## Screening crystals with the cubic perovskite structure for a target volume per atom

Using PBE in VASP, we calculate the volume per atom of 12 crystals with the cubic perovskite structure in sequence until one reaches 28.24 Å³ within 0.70 Å³.

The mean atomic mass of each candidate is already known and listed below.

| candidate | mean atomic mass (u) |
|---|---|
| CrSbC3 | 42.0 |
| ScSbSe3 | 80.7 |
| CaNdAu3 | 155.0 |
| YNbSe3 | 83.7 |
| CrGaPd3 | 88.2 |
| PdRuGe3 | 85.1 |
| TiBrF3 | 37.0 |
| KFeF3 | 30.4 |
| PbBiH3 | 83.8 |
| KNbO3 | 36.0 |
| ZnCuH3 | 26.4 |
| KEuCu3 | 76.3 |

The choice of the next candidate follows a trend seen in earlier results for crystals with the cubic perovskite structure: a higher mean atomic mass mostly accompanies a larger volume per atom.

1. For KNbO3, the first candidate, the volume per atom comes out as 13.04 Å³.
2. The value is too low. Next comes CrGaPd3, with a higher mean atomic mass of 88.2 u, giving 19.29 Å³.
3. This is too low, so a crystal with a higher mean atomic mass follows: CaNdAu3, with 155.0 u. It gives 28.60 Å³.

This is the crystal sought, and the search ends after three runs.